# On the biaxial strain in the (10-10) plane required for a prescribed band gap of ZnCdTeSe (P3m1)

For ZnCdTeSe (P3m1), the biaxial strain in the (10-10) plane is sought at which the band gap comes to 0.505 eV, with a tolerance of 0.010 eV. The runs are PBE calculations performed in GPAW. The available runs are restricted to -1.5, 0, +1.5 and +3 %, and no intermediate settings can be computed.

At 0 %, the first calculation yields 0.653 eV. This is too high, and a single run does not show in which direction to move. A second run is therefore made at +1.5 %, giving 0.510 eV. Since this is within the tolerance, the search terminates here, having required two runs.